Search over share of Mg replaced by Be for a chosen lattice parameter b in Mg3B2O6 (Pnnm)

This section records a search for the share of Mg replaced by Be that brings the lattice parameter b of Mg3B2O6 (Pnnm) to 5.4037 Å, with a tolerance of 0.0500 Å. All runs use PBEsol in VASP 6.6.1. Calculations are available only at the following settings: 0, 33.3, 66.7, 83.3 and 100 %.

The first setting tried is 33.3 %, and the value there is 5.1852 Å. That falls short of the target, but one point alone does not indicate which way to go. A second run at 66.7 % gives 5.1115 Å. The last step went the wrong way, so the next run is at 0 %, on the other side. It gives 5.3783 Å. This value is acceptable, being within the tolerance, and the search concludes with three runs in all.